For Hf5CuSn3 (P6_3/mcm), we look for the biaxial strain in the (0001) plane that brings the density to 11.866 g/cm³, within 0.020 g/cm³. Each run uses SevenNet-0 in SevenNet 0.13.0. The settings we can actually compute are -1, 0, +1 and +2 %, and that is the full list.

We begin with 0 %, which gives 11.733 g/cm³. Right now we are too low. Here the physics helps: stretching a crystal usually lowers its density. That points us to −1 %, which gives 11.852 g/cm³. This one lands close enough to 11.866 g/cm³, inside the tolerance, and the search ends.